I searched for the shear strain between [11-20] and [0001] at which the mean nearest-neighbour distance of RbYS2 (R-3m) is 2.8810 Å, give or take 0.0010 Å, using r2SCAN in VASP. Runs are possible at 0, +1.2, +2.4 and +3.6 % and at no setting in between.

The first run, at 0 %, gave 2.9097 Å. After the first result came back too high at an end of the range, the search could only go one way. +2.4 % was next in line and returned 2.8908 Å.

Drawing a straight line through the last two results puts the target near +3.6 %, so I went to the closest setting, +3.6 %, and got 2.8812 Å. That was close enough, so the search ended after three runs.